**Finding the biaxial strain in the (001) plane that gives RuO2 (rutile) a target volume per atom**

Which biaxial strain in the (001) plane gives RuO2 (rutile) a volume per atom of 10.77 Å³, within 0.04 Å³? We address this with GFN1-xTB calculations in tblite. Calculations are available only at -3, -1.5, 0, +1.5 and +3 %.

We begin with 0 %, which gives 10.55 Å³. The current result is too low. It is known that stretching a crystal usually gives it more volume. This points to +1.5 %, which yields 10.76 Å³. The target, 10.77 Å³, is thus met within the tolerance. In total the search took two runs.